Target: a minimum direct gap of 3.5 eV (tolerance 0.1 eV) for ZrTeH2O6 (R-3), adjusted through the pressure. Method: PBE, VASP 6.6.1. Within this data set, the setting takes the values 0, 4, 8 and 16 GPa only.

The search starts at 0 GPa, with a result of 2.8 eV. An end setting was used first and its value is too low. Only one side is left to search, and 8 GPa comes next, with 3.2 eV. From a straight line through the previous two runs, the target is expected at about 14.0 GPa. The next run was therefore made at 16 GPa and gives 3.5 eV. This is within the tolerance, and the search ends after three runs.